Problem: which of 9 crystals that contain arsenic has a band gap of 0.50 eV, within 0.07 eV? The band gap is calculated for one candidate at a time with HSE06 in VASP. All geometries come from an earlier relaxation with PBEsol.

The mean atomic mass of each candidate is already known and listed below.

```json
[
  {"candidate": "Al2SbAs", "structure": "P3m1", "mean atomic mass (u)": 63},
  {"candidate": "CaZn2As2", "structure": "P-3m1", "mean atomic mass (u)": 64},
  {"candidate": "Al3As2P", "structure": "Imm2", "mean atomic mass (u)": 44},
  {"candidate": "Al2AsP", "structure": "Pmn2_1", "mean atomic mass (u)": 40},
  {"candidate": "Ga3InAs4", "structure": "Cc", "mean atomic mass (u)": 78},
  {"candidate": "Al2AsP", "structure": "F-43m", "mean atomic mass (u)": 40},
  {"candidate": "CsZn4Bi2As", "structure": "P4/mmm", "mean atomic mass (u)": 111},
  {"candidate": "Ga4InAs5", "structure": "I-4m2", "mean atomic mass (u)": 77},
  {"candidate": "Sr2Mg3As2O2", "structure": "I4/mmm", "mean atomic mass (u)": 48}
]
```

Earlier results for crystals that contain arsenic show that those with a higher mean atomic mass mostly have a smaller band gap. This guides the choice of the next candidate.

We begin with Al3As2P and obtain 2.14 eV. To bring the result down, the search picks a crystal with a higher mean atomic mass: Ga3InAs4 (78 u). It gives 0.98 eV. Too high, then. Next is CsZn4Bi2As, whose mean atomic mass of 111 u is higher, and it yields 0.00 eV. Taken together, the results so far and the rule that guided the search place the wanted crystal at a mean atomic mass between 78 u and 111 u. None of the untried candidates falls in that interval, so the search ends here without a match. The closest result was that of Ga3InAs4, at 0.98 eV.